Calculations with G0W0@PBE in ABINIT 10.8.3 were made to find at which biaxial strain in the (0001) plane the minimum direct gap of GaAlP2 (P3m1) would come to 2.13 eV, with a tolerance of 0.03 eV. The calculations started from structures that had already been relaxed with PBE. Only the settings -2, -1, 0, +1 and +2 % were open to calculation.

The search began at 0 %, where the value came out at 2.29 eV. The value was too high. Since one run alone did not indicate the direction, a second one followed at −2 %, giving 2.58 eV. By a linear estimate through the last two points, the target lay at about +1.1 %. At +1 %, the nearest setting that could be used, the result was 2.12 eV. Since the value was within the tolerance, the search concluded, having required three runs in all.